I go through 10 crystals of three elements one by one, calculating the maximum zone-centre phonon frequency without LO shift with PBEsol in VASP, until one is within 20.00 cm⁻¹ of 144.07 cm⁻¹.

For all candidates the mean atomic mass is known beforehand, as listed here:

| candidate | structure | mean atomic mass (u) |
|---|---|---|
| HfAgSn | half-Heusler | 135 |
| NaClO3 | P2_1/m | 21 |
| ZnCd2S3 | P3m1 | 64 |
| In2AsP | R3m | 84 |
| SrHfO3 | R-3c | 63 |
| Ta3VC4 | Pm-3m | 80 |
| LiZnF3 | Pnma | 26 |
| Zn3Te2S | P3m1 | 81 |
| HfTiSi | P4/nmm | 85 |
| Pd2NCl | P-4m2 | 66 |

Among crystals of three elements, a higher mean atomic mass has mostly gone with a lower maximum zone-centre phonon frequency without LO shift in earlier results, so I let the mean atomic mass guide my choice.

I begin with LiZnF3 and get 500.07 cm⁻¹.

Above target, so I go to Pd2NCl, with a higher mean atomic mass of 66 u, and get 713.23 cm⁻¹.

Pd2NCl does not follow the guide: its result is further off. So mean atomic mass is not the only thing that matters, and I continue. Since the value is too high, I pick HfAgSn, whose mean atomic mass is higher at 135 u. Result: 158.04 cm⁻¹.

This is the crystal I was looking for, and the search ends after three runs.